Target: a band gap of 5.53 eV, within 0.20 eV, among 14 crystals of four elements. Each candidate is calculated in turn with B3LYP in the unnamed code. All structures had been relaxed with r2SCAN before these calculations.

The candidates, with their known mean atomic mass:

```
candidate,structure,mean atomic mass (u)
Na2La2Si3O10,I4/mmm,33.4
Al3Ga2AsP4,R3m,41.9
Ba2HfTiO6,P4/mmm,59.7
WMo2TeO12,P4,43.5
Zn3Cd2Te3Se2,Cm,96.2
ZnAg2SiS4,Pmn2_1,54.7
LaHfNO2,Pmma,72.7
Mg3Cd2Te3Se2,Cm,83.8
WMoSn2O10,Pm,48.4
ZrSi3Ge2O12,P1,28.5
ZnCu2SiS4,Pmn2_1,43.6
Al3In2AsP4,R3m,50.9
RbKNb2O6,P4/mmm,40.6
Zr2Si3GeO12,P2,29.5
```

For crystals of four elements, earlier results show that a higher mean atomic mass mostly goes with a smaller band gap, and the choice of candidates follows this.

The search begins with ZrSi3Ge2O12, at 6.57 eV. The value is above the target. A candidate with a higher mean atomic mass, Al3Ga2AsP4 at 41.9 u, gives 2.73 eV. Linear estimation from the last two results suggests a mean atomic mass near 32.1 u. Among the remaining crystals, Na2La2Si3O10 with 33.4 u is closest and gives 4.83 eV. A straight line through the last two results puts the target at a mean atomic mass of about 30.6 u. Of those left, Zr2Si3GeO12 comes nearest (29.5 u) and gives 6.42 eV. Of the values computed in four runs, the one for Na2La2Si3O10 (4.83 eV) came closest. By those results and the search rule, the wanted crystal should have a mean atomic mass between 29.5 u and 33.4 u. No untried candidate falls there, so the search ends without a result.